Search over share of Cd replaced by Zn for CdO (rock salt). Goal: lattice parameter a = 4.716 Å within 0.020 Å. Runs: r2SCAN, the unnamed code. Runs are available only at 0, 25, 50, 75 and 100 %.

First run at 100 % gives 4.268 Å. Result of the first run is below the target. That run already sat at the limit of the range, so the search can only move one way. 50 % gives 4.523 Å.

Continue further, to 0 %: 4.706 Å. This is within the tolerance around the target of 4.716 Å, so the search ends here after three runs.